In this part I wanted to find out which of 8 films that contain sodium has an ionisation energy of 6.448 eV, within 0.080 eV. I calculated the ionisation energy for one candidate at a time with PBE in VASP 6.6.1. Earlier calculations give the band gap for every candidate. I list them below.

| candidate | crystal structure | film | band gap (eV) |
|---|---|---|---|
| Na2TeO3(100) | Pma2 | 21.2 Å | 2.59 |
| Na2Te(110) | antifluorite | 7.8 Å | 1.85 |
| NaBiSeS(100) | Pmn2_1 | 6.3 Å | 1.14 |
| NaLaSeO(11-20) | R3m | 8.0 Å | 2.35 |
| NaS2(110) | I-42d | 3.4 Å | 2.34 |
| NaLiAl2S4(11-20) | P3m1 | 3.8 Å | 3.12 |
| NaBr(001) | rock salt | 9.1 Å | 4.21 |
| NaLiCl2O8(010) | Amm2 | 3.4 Å | 5.25 |

Among films that contain sodium, a larger band gap mostly goes with a higher ionisation energy, according to earlier results. This helped me decide which candidate to try.

1. The search started with NaLaSeO(11-20), whose ionisation energy turned out to be 4.632 eV.
2. Because the result was too low, I looked for a larger band gap and chose NaBr(001) at 4.21 eV. I got 6.404 eV.

This crystal is the one I was looking for, so the search ended there.